# Finding the biaxial strain in the (001) plane that gives Mg3Zn3Se5S (Cm) the wanted mean nearest-neighbour distance

To find out at which biaxial strain in the (001) plane the mean nearest-neighbour distance of Mg3Zn3Se5S (Cm) equals 2.4437 Å within 0.0020 Å, a series of PET-OMAD-S runs was made in UPET. Runs exist for 0, +0.75, +1.5 and +2.25 % and for no other settings.

We start at 0 %, which gives 2.4405 Å. The value so far is too low. Since stretching a crystal usually moves its atoms apart, the next setting to try is +1.5 %, which gives 2.4560 Å.

Somewhere between 0 % and +1.5 % the target is reached. A run at +0.75 %, in that range, gives 2.4483 Å. Neither 0 % nor +0.75 % gives a result within the tolerance, although the target of 2.4437 Å lies between them and no setting sits in between. The best available is 0 %, which gives 2.4405 Å. Drawing a straight line between the two results, the target would be reached at roughly +0.31 %.